For CrSe (wurtzite), the strain along [0001] under uniaxial stress is varied until the uniaxial stress is within 0.06 GPa of 0.82 GPa. All runs use PBEsol in Quantum ESPRESSO. No runs are provided outside the set -2, -1, +1 and +2 %.

The first run, at -2 %, gives -0.40 GPa. The current value is too low. Since more stretching needs more tensile stress, the next setting is -1 %, which gives -0.26 GPa.

Right direction, insufficient step. Next run at +1 %: 0.37 GPa. A straight line through the last two runs reaches the target at about +2.4 %. The nearest available setting is +2 %, which gives 0.82 GPa. This value meets the target within the tolerance, and the search is finished after four runs.

All runs, in chronological order:

```
strain (%)  uniaxial stress (GPa)
-2                          -0.40
-1                          -0.26
1                            0.37
2                            0.82
```